# Search for a wanted volume per atom among crystals that contain tin

Among 9 crystals that contain tin, the task is to find one with a volume per atom of 23.7 Å³, within 0.4 Å³. The volume per atom is calculated with MACE-MPA-0 in MACE 0.3.16, one candidate at a time. Each candidate's mean atomic mass is already available and is shown in the table below.

```
candidate           mean atomic mass (u)
Cd3Ni2AgPtSn3 (Pm)                111.37
BaSc2SnO6 (R32)                    44.19
GeSn2C (Pmn2_1)                    80.52
ScAuSn (P6_3/mmc)                 120.21
Ge3Sn4Pb3 (Imm2)                  131.43
AuRhSn2 (P-3m1)                   134.32
NbSn3S8 (R-3m)                     58.79
VSnS4 (Cmmm)                       49.65
ZrSi5SnC5 (P3m1)                   34.20
```

Since earlier results for crystals that contain tin mostly pair a higher mean atomic mass with a larger volume per atom, the mean atomic mass of each candidate serves as a guide to its volume per atom.

A first calculation for Ge3Sn4Pb3 gives a volume per atom of 33.6 Å³.

This is too high, so the next candidate has a lower mean atomic mass: NbSn3S8, whose mean atomic mass is 58.79 u. It gives 23.7 Å³.

The result lies within the tolerance, which makes this the crystal the search set out to find.